The task: among 10 crystals of space group Pmm2, find one with a formation energy of −1.54 eV/atom, within 0.05 eV/atom. Each candidate takes a PBEsol calculation in the unnamed code, run one after another.

The table below lists the mean nearest-neighbour distance of every candidate, taken from earlier calculations.

| candidate | mean nearest-neighbour distance (Å) |
|---|---|
| In2Co3Pd3Sb2 | 2.55 |
| CdHgSeS | 2.56 |
| CaZr2PbS6 | 2.51 |
| VSn2SbO6 | 1.98 |
| WMoSiN | 2.25 |
| Ti4TeO7 | 1.95 |
| NbPb2SbO6 | 2.04 |
| TiTaAl3Co6Ni | 2.46 |
| TiNb3N4 | 2.16 |
| ZnCdSn2O4 | 2.14 |

Among crystals of space group Pmm2, a larger mean nearest-neighbour distance mostly goes with a higher formation energy, according to earlier results. This helps us choose.

First comes CaZr2PbS6: −1.33 eV/atom.

To come down, we choose WMoSiN, whose mean nearest-neighbour distance is smaller, at 2.25 Å. Its result is −0.23 eV/atom.

The result for WMoSiN moved away from the target, against the rule of thumb, so mean nearest-neighbour distance is not all that counts. We continue the search. To come down, we choose Ti4TeO7, whose mean nearest-neighbour distance is smaller, at 1.95 Å. Its result is −2.77 eV/atom.

A linear estimate from the last two results points to a mean nearest-neighbour distance near 2.10 Å. The closest remaining candidate is ZnCdSn2O4, at 2.14 Å, which gives −1.13 eV/atom.

From the last two results, a linear estimate gives a mean nearest-neighbour distance of about 2.09 Å. We take NbPb2SbO6, the nearest remaining crystal at 2.04 Å, and get −1.53 eV/atom.

This is the crystal we were looking for.